**Finding the biaxial strain in the (001) plane that gives Al2Cu (I4/mcm) its wanted density**

Which biaxial strain in the (001) plane gives Al2Cu (I4/mcm) a density of 4.33 g/cm³, within 0.01 g/cm³, is the question here, and calculations with EAM in LAMMPS settle it. Only the settings 0, +0.8, +1.6 and +2.4 % enter the calculations, so the answer must come from among them.

Starting at +2.4 %, we find 4.29 g/cm³. The search now has a value that is too low. Because stretching a crystal usually lowers its density, it turns to +1.6 %, and this run produces 4.33 g/cm³. This meets the target of 4.33 g/cm³ within the tolerance, so no further runs are needed.